## Finding a crystal with a given elastic constant C11 among crystals of the CdI2 type that contain niobium

We are looking for a crystal among 8 crystals of the CdI2 type that contain niobium whose elastic constant C11 is 283.37 GPa to within 9.00 GPa. The elastic constant C11 is calculated for one candidate after another, using PBEsol in the unnamed code. We begin with what earlier calculations tell us: the volume per atom of every candidate, shown in the table below.

| candidate | volume per atom (Å³) |
|---|---|
| Nb2C | 13.8 |
| NbTe2 | 25.5 |
| NbMo2 | 16.0 |
| Nb2B | 14.4 |
| TiNb2 | 17.1 |
| Ta2Nb | 17.6 |
| NbRe2 | 15.4 |
| Nb2Si | 17.2 |

A useful guide here comes from earlier results for crystals of the CdI2 type that contain niobium. In these, a larger volume per atom is mostly found together with a lower elastic constant C11, and we chose candidates accordingly.

Our first choice is Nb2C, with a calculated elastic constant C11 of 427.89 GPa. That lies above the target, so we move to Ta2Nb, which has a larger volume per atom of 17.6 Å³. The calculation gives 278.28 GPa. This crystal is therefore the one we set out to find, with 283.37 GPa as the target, and no further candidates needed checking.